The aim is to find, among 12 crystals that contain chlorine, one with a minimum direct gap of 3.1 eV, within 0.2 eV. Candidates are calculated one by one with LDA in CP2K 2026.2. Before these calculations, all structures were relaxed with PBEsol.

Each candidate's mean atomic mass is available in advance, as listed here.

```
candidate     structure  mean atomic mass (u)
K3Na2Cl5           Immm                 34.05
Cu2BrCl          Pmc2_1                 60.61
Cs4MgAs2Cl12       R-3m                 59.54
Cs2Sn2Br3Cl3       P4mm                 84.93
LaB2ClO4            P-1                 32.50
CaH12Cl2O6         P321                 10.43
NaH2ClO            Cmcm                 15.29
Ag5Br2Cl3          Immm                 80.55
Cs2SnCl6          Fm-3m                 66.36
K2GaAgCl6         Fm-3m                 46.85
K2BrClO6            R3m                 28.95
Rb2TiCl6          Fm-3m                 47.94
```

In earlier results for crystals that contain chlorine, the minimum direct gap is mostly smaller when the mean atomic mass is higher. This is used to choose the next candidate. Run 1 is LaB2ClO4. Its minimum direct gap is 5.0 eV. This is too high, so the next candidate has a higher mean atomic mass: Cs4MgAs2Cl12, with 59.54 u. It gives 3.0 eV. This is the crystal that was looked for, after two runs.